The task is to bring the mean nearest-neighbour distance of Sc2AlP3 (P-6m2) to 2.539 Å, within 0.003 Å, by changing the pressure. Each run is an LDA calculation in CP2K. The available settings are 0, 2.5, 5 and 10 GPa. Runs at any other setting are not possible.

We begin with 0 GPa and obtain 2.578 Å. With the value too high, and knowing that pressure usually brings the atoms closer together, we choose 2.5 GPa. This run gives 2.558 Å.

We draw a straight line through the last two results. It meets the target near 4.9 GPa. We run at 5 GPa, the closest setting, and get 2.540 Å. This meets the target. The search is over after three runs.

The runs are summed up in the table that follows. They appear in the order in which they were made.

\begin{tabular}{lr}
\hline
pressure (GPa) & mean nearest-neighbour distance (Å) \\
\hline
0 & 2.578 \\
2.5 & 2.558 \\
5 & 2.540 \\
\hline
\end{tabular}